# Picking out one of the crystals that contain lead by its band gap

We search 14 crystals that contain lead for a band gap of 0.92 eV, within 0.10 eV, calculating one candidate at a time with PBE in Quantum ESPRESSO. From earlier calculations, each candidate has the following formation energy:

```
candidate      structure  formation energy (eV/atom)
PtMoPb2H12          C2/m                        0.31
Cd3PbS4              R3m                       -0.56
SiPb           rock salt                        0.54
Ba2Hf4SnPbO12       Pmm2                       -2.94
ZnSn2PbO4           I4mm                       -1.21
Pb7SeS6              R3m                       -0.40
SrHfTiPbO6           I-4                       -2.83
Mg2Pb4SeS5          P3m1                       -0.69
PbSnS3              Pnma                       -0.44
AlAu2PbO4          P-6m2                       -1.01
Ga2AuPb2            Aea2                       -0.05
ScTaPb2O6         P4/mmm                       -2.33
HgPb4S5            I-4m2                       -0.32
Cs2BaPbI6         P4/mmm                       -1.46
```

The choice follows a trend seen in earlier results for crystals that contain lead. Those with a higher formation energy mostly have a smaller band gap.

For Mg2Pb4SeS5, our first candidate, the band gap is 1.32 eV.

That is too high, so we turn to a crystal with a higher formation energy: HgPb4S5, with -0.32 eV/atom. It gives 1.00 eV.

This is the crystal we are looking for, so the search stops here.